Among 11 crystals of four elements, we seek one whose longitudinal speed of sound is 7.56 km/s, to within 0.05 km/s. Runs in the unnamed plane-wave code with HSEsol give the longitudinal speed of sound candidate by candidate.

The mean nearest-neighbour distance of each candidate is known from earlier calculations and appears below.

```json
[
  {"candidate": "Sr2ScRuO6", "structure": "Fm-3m", "mean nearest-neighbour distance (Å)": 2.10},
  {"candidate": "LiAl2AgS4", "structure": "I-4", "mean nearest-neighbour distance (Å)": 2.31},
  {"candidate": "Ga2Cu2SeS3", "structure": "C2", "mean nearest-neighbour distance (Å)": 2.29},
  {"candidate": "Ga2Cu2Se3S", "structure": "C2", "mean nearest-neighbour distance (Å)": 2.33},
  {"candidate": "HfZn3AlGa2", "structure": "C2/m", "mean nearest-neighbour distance (Å)": 2.74},
  {"candidate": "MgZnGe2As4", "structure": "I-4", "mean nearest-neighbour distance (Å)": 2.44},
  {"candidate": "GaCuSeS", "structure": "Cc", "mean nearest-neighbour distance (Å)": 2.31},
  {"candidate": "HfZn3Al2Ga", "structure": "C2/m", "mean nearest-neighbour distance (Å)": 2.75},
  {"candidate": "LiAl2AgTe4", "structure": "I-4", "mean nearest-neighbour distance (Å)": 2.64},
  {"candidate": "LiAl2AgSe4", "structure": "I-4", "mean nearest-neighbour distance (Å)": 2.43},
  {"candidate": "ZnGaCuS3", "structure": "Cm", "mean nearest-neighbour distance (Å)": 2.27}
]
```

The choice follows a trend seen in earlier results for crystals of four elements. Those with a larger mean nearest-neighbour distance mostly have a lower longitudinal speed of sound.

1. The candidate Ga2Cu2SeS3 goes first and gives 5.29 km/s.
2. Since the value is too low, we choose Sr2ScRuO6, whose mean nearest-neighbour distance is smaller at 2.10 Å. Its result is 7.56 km/s.

This crystal meets the target of 7.56 km/s. The search ends after two runs.